Using VASP with HSE06, we calculate the band gap of 10 crystals of two elements one at a time until one comes within 0.09 eV of 1.00 eV. We used crystal structures relaxed earlier with PBEsol. Each candidate's mean atomic mass is known in advance, as the following table shows.

\begin{tabular}{lrr}
\hline
candidate & structure & mean atomic mass (u) \\
\hline
Si3Sn & P3m1 & 50.74 \\
SiGe2 & Imm2 & 57.78 \\
SiSn & P6\_3mc & 73.40 \\
CuCl & I4\_1/amd & 49.50 \\
PdSe2 & Pa-3 & 88.12 \\
WO3 & P2\_1/c & 57.96 \\
ZnO & P6\_3/mmc & 40.69 \\
SiGe5 & P3m1 & 65.21 \\
ZnO & zinc blende & 40.69 \\
WS3 & Cmce & 70.00 \\
\hline
\end{tabular}

Earlier work on crystals of two elements suggests a helpful rule for them: where the mean atomic mass is higher, the band gap is mostly smaller. This guides the choice. Starting with WO3, the calculation gives 2.56 eV. The last result is too high, which points to a crystal with a higher mean atomic mass. For PdSe2, with 88.12 u, we get 0.00 eV. From a linear estimate based on the last two results, the target lies at a mean atomic mass of about 76.34 u. Among those left, SiSn is nearest (73.40 u) and gives 0.97 eV. That settles it: this is the crystal the search set out to find.